At which share of Si replaced by Ge does the volume per atom of Si4SnC5 (I-4m2) come to 12.150 Å³, within 0.070 Å³? We answered this with r2SCAN calculations in VASP. Only 0, 25, 62.5, 87.5 and 100 % are available as settings for the runs.

We started at 25 %. This gives 11.672 Å³. The value is too low, and one run does not show which way to go. A run at 62.5 % gives 12.185 Å³. The search stops here, since the result matches 12.150 Å³ within the tolerance. The exact value of 12.150 Å³ corresponds to about 59.9 %, interpolated between the runs.